Target: a lattice parameter a of 8.1801 Å for BaNaNbBiO6 (F-43m), within 0.0100 Å. Parameter: pressure. Method: PBEsol in Quantum ESPRESSO. Settings other than 0, 4, 8, 12 and 16 GPa cannot be run.

A first calculation at 0 GPa yields 8.3527 Å. Given that the present value is too high and that pressure usually shortens the lattice parameters, the appropriate next setting is 8 GPa. It gives 8.2115 Å. Continuing in the same direction, a run at 12 GPa gives 8.1526 Å. Settings 8 GPa and 12 GPa are adjacent among those available, and the target of 8.1801 Å lies between their results. Neither result is within the tolerance. The closest is that of 12 GPa, at 8.1526 Å. Linear interpolation between the two results reaches 8.1801 Å at about 10.1 GPa.